# Dependence of the minimum direct gap of Li7AuO4 (R-3m) on pressure

We searched for the pressure at which the minimum direct gap of Li7AuO4 (R-3m) equals 5.23 eV to within 0.03 eV. All runs used PBE0@PBE as implemented in GPAW. The geometries come from an earlier relaxation with PBE. No setting other than 0, 4, 8 and 16 GPa is accessible to the calculations.

At 0 GPa, the first calculation gave 4.98 eV. The search began at an extreme setting. That run gave a value below the target. All remaining candidates therefore lie on one side. The next run, at 4 GPa, gives 5.17 eV. The direction was right, but the step too small. We therefore continued to 16 GPa and obtained 5.55 eV. Since the results at 4 GPa and 16 GPa bracket the target, we next ran at 8 GPa, which lies between them, and obtained 5.33 eV. The search ends without a suitable setting. The neighbouring settings 4 GPa and 8 GPa bracket the target of 5.23 eV. Both results lie outside the tolerance. The nearer result is 5.17 eV, obtained at 4 GPa. Linear interpolation places the target at about 5.5 GPa.